Among 12 crystals that contain hafnium, one with a volume per atom of 18.8 Å³, within 0.3 Å³, is wanted. The calculations are done with PBE in GPAW, candidate by candidate. The following table shows the known mean atomic mass of each candidate.

\begin{tabular}{lr}
\hline
candidate & mean atomic mass (u) \\
\hline
HfGe2SnO8 (I-4m2) & 47.5 \\
HfRhGe (P-62m) & 118.0 \\
HfNbSi (P3m1) & 99.8 \\
HfV (WC type) & 114.7 \\
HfTa3As2C2 (P3m1) & 111.9 \\
HfTa2Si9C12 (P31m) & 39.1 \\
Hf3W3Sb2 (R32) & 166.3 \\
ZrHfH4 (C2/m) & 45.6 \\
Ba2HfReO6 (P4/mmm) & 73.5 \\
HfSi3Ge2C2 (Cmm2) & 54.0 \\
CaSc2HfO6 (P4/mmm) & 40.4 \\
HfNF (Pmn2\_1) & 70.5 \\
\hline
\end{tabular}

Among crystals that contain hafnium, earlier results suggest that the volume per atom is mostly larger when the mean atomic mass is higher. The search makes use of this trend.

For CaSc2HfO6, the first candidate, the calculated volume per atom is 12.6 Å³.

The value falls short of the target, so we go to a higher mean atomic mass. For HfRhGe (mean atomic mass 118.0 u), the result is 16.7 Å³.

Drawing a straight line through the previous two points, the target should be near a mean atomic mass of 157.7 u. The nearest remaining candidate is Hf3W3Sb2, at 166.3 u, which gives 18.9 Å³.

Since this is close enough to 18.8 Å³, we have found the crystal and stop here after three runs.